Among 16 crystals of space group Pmm2, I looked for one with a minimum direct gap of 2.10 eV to within 0.10 eV, running PBEsol in GPAW 26.7.0 on one candidate after the other.

Here is the formation energy of each candidate, taken from earlier calculations:

| candidate | formation energy (eV/atom) |
|---|---|
| Zr3SiO8 | -3.13 |
| Zr3HfO8 | -3.53 |
| B4SbAsP2 | -0.06 |
| Ba2ZrTiO6 | -3.28 |
| Ta2O5 | -2.82 |
| Cd3HgSe2S2 | -0.50 |
| Zr3TiS8 | -1.42 |
| Zr3TiSe8 | -1.15 |
| Cd8Te7Se | -0.40 |
| Zr3TiO8 | -3.37 |
| Ca2ScTaO6 | -3.13 |
| ZrTiGe2O8 | -2.33 |
| Zr3GeO8 | -2.98 |
| Li2ZrPbSe4 | -1.05 |
| Ca2HfSnO6 | -2.75 |
| ScInN2 | -0.91 |

The choice follows a trend seen in earlier results for crystals of space group Pmm2: those with a higher formation energy mostly have a smaller minimum direct gap.

First up is Zr3SiO8. Its minimum direct gap comes out at 2.70 eV. That is too high, so the next pick has a higher formation energy: Ca2HfSnO6, with -2.75 eV/atom. It gives 3.24 eV. The value for Ca2HfSnO6 went away from the target despite its formation energy, so that property alone does not settle it. The search goes on from here. To bring the value down, the next candidate has a higher formation energy: Zr3TiS8 (-1.42 eV/atom). The result is 1.06 eV. Linearly, the last two results point to a formation energy near -2.05 eV/atom. The next candidate is ZrTiGe2O8, whose formation energy of -2.33 eV/atom is nearest, and it gives 2.07 eV. That is within the tolerance, so this crystal is the one being looked for.